Tuning the volume per atom of MoSiC2 (P3m1) by biaxial strain in the (10-10) plane

At which biaxial strain in the (10-10) plane does MoSiC2 (P3m1) reach a volume per atom of 11.844 Å³, within 0.030 Å³? We answer this with r2SCAN+SOC calculations in the unnamed code. Only the settings 0, +1, +2 and +3 % are available for runs.

A first run at +2 % returns 11.931 Å³.

Next comes 0 %, chosen because stretching a crystal usually gives it more volume and the value so far is too high. This run gives 11.618 Å³.

The linear estimate from the last two runs is about +1.4 %. At +1 %, the nearest setting available, the result is 11.771 Å³.

Neither +1 % nor +2 %, which are neighbours among the available settings, gives a result within the tolerance, although 11.844 Å³ lies between the two. Of these, +1 % is closer, with 11.771 Å³. A linear estimate places the target near +1.5 %.